Problem: which of 12 crystals that contain magnesium has a minimum direct gap of 3.528 eV, within 0.300 eV? The minimum direct gap is calculated for one candidate at a time with G0W0@PBE in VASP 6.6.1. All geometries come from an earlier relaxation with PBEsol. For every candidate, the mean atomic mass is known in advance:

| candidate | mean atomic mass (u) |
|---|---|
| Mg2ZnCdO4 (P3m1) | 36.30 |
| MgSiO3 (R32) | 20.08 |
| MgHgTeSe (Pmm2) | 107.87 |
| MgZnTe2O8 (P2) | 39.41 |
| CaMgTe2 (P3m1) | 79.90 |
| MgZnTe2 (P3m1) | 86.22 |
| Mg3AsP (Cmme) | 35.76 |
| MgPbSeS (R3m) | 85.63 |
| MgZnO2 (P-4m2) | 30.42 |
| KNaMgF4 (I4mm) | 23.20 |
| Mg3TeC (Pm-3m) | 42.51 |
| MgZrB2O6 (R-3) | 23.31 |

To guide the choice, we use a trend from earlier results for crystals that contain magnesium: those with a higher mean atomic mass mostly have a smaller minimum direct gap.

A first calculation on MgSiO3 returns 8.066 eV.

To bring the result down, the search picks a crystal with a higher mean atomic mass: CaMgTe2 (79.90 u). It gives 3.596 eV.

This is the crystal we were looking for, so the search ends.